For Cd2PbSe2S (P-3m1), we look for the biaxial strain in the (0001) plane at which the maximum zone-centre phonon frequency without LO shift comes to 206.2 cm⁻¹, allowing a deviation of 0.9 cm⁻¹. Each run uses WC in SIESTA 5.4.2. Calculations are available only at the following settings: 0, +1.2, +2.4 and +3.6 %.

A first calculation at +3.6 % returns 200.7 cm⁻¹. Our first choice was an extreme setting, and it produced a value that is too low. Only one side of the range is left to search. Running +1.2 % gives 213.4 cm⁻¹. The linear estimate from the last two runs is about +2.6 %. Taking the nearest setting, +2.4 %, we find 206.5 cm⁻¹. We have reached the target of 206.2 cm⁻¹ within the tolerance, so we stop.

Each run described so far appears in the following table, in order of execution.

| strain (%) | max. phonon at Γ, no LO shift (cm⁻¹) |
|---|---|
| 3.6 | 200.7 |
| 1.2 | 213.4 |
| 2.4 | 206.5 |